Which of these 16 films that contain oxygen has an electron affinity of 4.833 eV, within 0.100 eV? The electron affinity is calculated for one candidate at a time with LDA in CP2K 2026.2. The structures come from an earlier relaxation with PBEsol.

Here is the band gap of each candidate, from earlier calculations.

| candidate | crystal structure | film | band gap (eV) |
|---|---|---|---|
| Sc2O3(0001) | P-3m1 | 16.6 Å | 3.62 |
| MgO(10-10) | P6_3/mmc | 18.1 Å | 3.09 |
| TiO2(100) | P4_2/mnm | 4.6 Å | 3.21 |
| GaPN2O(010) | Cm | 17.6 Å | 2.84 |
| Y2ScAlO6(11-20) | P-6m2 | 7.0 Å | 3.15 |
| Al2O3(110) | C2/m | 5.7 Å | 3.85 |
| ScAl2InO6(010) | P2_1/c | 5.1 Å | 2.02 |
| Si4PN3O2(110) | – | 9 Å, P at the surface | 1.83 |
| ZrO2(100) | P4_2/mnm | 9.7 Å | 3.85 |
| MgSiO3(100) | C2/m | 12.3 Å | 4.48 |
| ScIn2Cu3O6(010) | C2/m | 4.9 Å | 0.68 |
| InCuO2(11-20) | P6_3/mmc | 5.0 Å | 0.26 |
| GaInCu2O4(11-20) | P-3m1 | 6.3 Å | 0.46 |
| InCu3O2(100) | P2 | 4.5 Å | 0.18 |
| ZrTiO4(100) | C2/m | 18.2 Å | 3.22 |
| Zn3CdO4(11-20) | P3m1 | 8.2 Å | 0.93 |

We can use a trend seen before in films that contain oxygen: a larger band gap mostly comes with a smaller electron affinity. It points to the next candidate.

1. We start with GaPN2O(010) and get 4.684 eV.
2. The value falls short, so we pick ScAl2InO6(010), with a smaller band gap of 2.02 eV. Its result is 4.532 eV.
3. This time the band gap misled, and the result for ScAl2InO6(010) moved away from the target. The search goes on. Since the result is too low, we turn to Si4PN3O2(110), which has a smaller band gap (1.83 eV). It gives 4.074 eV.
4. The result for Si4PN3O2(110) moved away from the target, against the rule of thumb. So the band gap is not all that counts. Since the result is too low, we turn to ScIn2Cu3O6(010), which has a smaller band gap (0.68 eV). It gives 4.287 eV.
5. Since the result is too low, we turn to InCu3O2(100), which has a smaller band gap (0.18 eV). It gives 5.087 eV.
6. By a linear estimate, the target needs a band gap of about 0.34 eV. Among the remaining crystals, InCuO2(11-20) is closest at 0.26 eV. Its result is 4.741 eV.

With 4.741 eV, InCuO2(11-20) is close enough to 4.833 eV. The search took six runs.